# Identification of a crystal with a target ionisation energy among films that contain phosphorus

A crystal with an ionisation energy of 5.79 eV, within 0.07 eV, was searched for among 14 films that contain phosphorus. To this end, the ionisation energy was computed with GPAW, using PBEsol, for one candidate at a time. The crystal structures had been relaxed beforehand with PBE. Values of the band gap are available from earlier calculations for all candidates and are collected in the following table.

```
candidate         crystal structure                     film  band gap (eV)
LiMgP(10-10)                  P-62m                    5.7 Å          0.299
AlGaIn2P4(11-20)               P3m1                    6.1 Å          1.172
SrMgCdP2(0001)                    –  15 Å, Mg at the surface          1.017
GaInP2(11-20)                  P3m1                    4.0 Å          1.877
Ga3SbAsP(100)                  Imm2                    8.2 Å          0.669
AlB2P3(11-20)                  P3m1                    6.8 Å          0.642
RuP4(001)                       P-1                   11.7 Å          0.201
Ga2InAsP2(100)                 Imm2                    8.1 Å          1.190
InP(110)                          –    8 Å, P at the surface          1.164
GaP(11-20)                 wurtzite                    3.9 Å          1.960
InBP2(11-20)                   P3m1                    7.3 Å          0.559
AlBPN(11-20)                   P3m1                    7.9 Å          1.685
AlGaPN(11-20)                   R3m                    7.1 Å          0.926
Ga2PN(11-20)                   P3m1                    5.3 Å          0.955
```

The choice of the next candidate was based on earlier results for films that contain phosphorus, according to which a larger band gap is mostly accompanied by a higher ionisation energy. A value of 5.45 eV was obtained for the first candidate, Ga2PN(11-20). This result is too low, so a crystal with a larger band gap was chosen next: Ga2InAsP2(100), whose band gap is 1.190 eV. It gave 5.17 eV. Contrary to expectation, the value obtained for Ga2InAsP2(100) lies further from the target, showing that the band gap alone does not govern the outcome. The search was continued. A crystal with a larger band gap was required, since the result was too low. For AlBPN(11-20), with 1.685 eV, the calculation yielded 5.20 eV. The result lay below the target. Accordingly, a candidate with a larger band gap was selected, namely GaP(11-20) (1.960 eV), which gave 5.83 eV. Agreement within the tolerance was thereby obtained, and the search among the crystals was ended after four runs.